Search among 12 crystals of three elements for a volume per atom of 26.7 Å³, within 0.8 Å³. Method: PBE in VASP 6.6.1, one candidate per run. Known mean atomic mass for all candidates:

| candidate | structure | mean atomic mass (u) |
|---|---|---|
| LiTaO2 | Pmmm | 55 |
| ZrIn2S2 | P-3m1 | 77 |
| Tb2PbF | P6/mmm | 136 |
| Sm3RhB | P-6m2 | 113 |
| Sb2P3H | I4/mmm | 56 |
| Mg6CuSi | Amm2 | 30 |
| HoGe4Bi | F-43m | 111 |
| Al3BP2 | P-6m2 | 26 |
| Sr3RhP | Pm-3m | 79 |
| Be2SeO2 | P-6m2 | 26 |
| Al5GaP6 | P-4m2 | 33 |
| ZrSi3N3 | P4mm | 31 |

The choice relies on earlier results for crystals of three elements: where the mean atomic mass is higher, the volume per atom is mostly larger.

Starting with LiTaO2, the calculation gives 12.1 Å³. Below target. Sm3RhB, whose mean atomic mass is higher at 113 u, gives 27.1 Å³. This crystal matches the target of 26.7 Å³. The search ends after two runs.